The task is to find, among 11 germanium-doped crystals that contain oxygen, one with a substitution energy of 9.09 eV, within 0.40 eV. Candidates are calculated one after another with PBEsol in the unnamed code.

Earlier calculations provide the change in volume per atom of all candidates, listed here.

| candidate | crystal structure | defect | change in volume (%) |
|---|---|---|---|
| Al2CuO4 | spinel | Ge-doped, cell of 28 atoms | 1.241 |
| BaTiO3 | P4mm | Ge-doped, cell of 30 atoms | 10.642 |
| Ba3SnO | Pm-3m | Ge-doped, cell of 35 atoms | −0.635 |
| ZrO2 | P2_1/c | Ge-doped, cell of 24 atoms | 3.203 |
| BaBiO3 | R-3 | Ge-doped, cell of 30 atoms | −4.793 |
| Ba2Mn3As2O2 | I-4m2 | Ge-doped, cell of 36 atoms | 0.019 |
| YGaO3 | Pnma | Ge-doped, cell of 40 atoms | 1.260 |
| LaAlO3 | Imma | Ge-doped, cell of 40 atoms | 0.506 |
| Sr4SnO6 | R-3c | Ge-doped, cell of 44 atoms | −1.478 |
| PbTiO3 | P4mm | Ge-doped, cell of 40 atoms | 1.374 |
| AlSi2O6 | C222 | Ge-doped, cell of 36 atoms | −0.720 |

Earlier results for germanium-doped crystals that contain oxygen show that those with a larger change in volume per atom mostly have a higher substitution energy, and we use this to guide the choice.

1. The first candidate is Ge-doped Al2CuO4, and its substitution energy comes out as 2.65 eV.
2. The value is too low. Ge-doped BaTiO3, whose change in volume per atom is larger at 10.642 %, comes next and gives 9.12 eV.

This crystal therefore meets the target of 9.09 eV, and the search is complete.